### Matching a wanted ionisation energy with one of the films with (11-20) faces

Which of 9 films with (11-20) faces has an ionisation energy of 6.71 eV, within 0.05 eV? We calculate the ionisation energy for one candidate at a time, with HSE06@PBE in GPAW 26.7.0. All structures had first been relaxed with a separate method, r2SCAN. From earlier calculations we already know the band gap for each candidate:

| candidate | crystal structure | film | band gap (eV) |
|---|---|---|---|
| Si4GeSn(11-20) | P3m1 | 4.0 Å, H-capped | 2.7 |
| ZnCdTeSe(11-20) | R3m | 4.3 Å | 2.9 |
| NaYS2(11-20) | R-3m | 6.0 Å | 2.9 |
| NaCNO(11-20) | R3m | 3.5 Å | 6.2 |
| AlBPN(11-20) | P3m1 | 9.5 Å | 2.4 |
| CsGeCl3(11-20) | R3m | 7.7 Å | 4.1 |
| MgCdTe2(11-20) | R3m | 4.6 Å | 3.1 |
| Mg3HgSe2S2(11-20) | P3m1 | 6.2 Å | 3.0 |
| MgCdS2(11-20) | R-3m | 15.2 Å | 1.8 |

We can use a trend from earlier results: in films with (11-20) faces, a larger band gap usually comes with a higher ionisation energy. Candidate one is AlBPN(11-20), and its ionisation energy is 5.49 eV. This lies below the target. A crystal with a larger band gap comes next, namely CsGeCl3(11-20) (4.1 eV), and the result is 6.41 eV. Since the value is too low, the next candidate has a larger band gap: NaCNO(11-20) with 6.2 eV, giving 7.63 eV. Here the search finds nothing. Going by the results and by the rule that guided the search, the band gap of the wanted crystal should lie between 4.1 eV and 6.2 eV. No untried candidate has a band gap in that range. Of all results, the one for CsGeCl3(11-20) came closest, at 6.41 eV.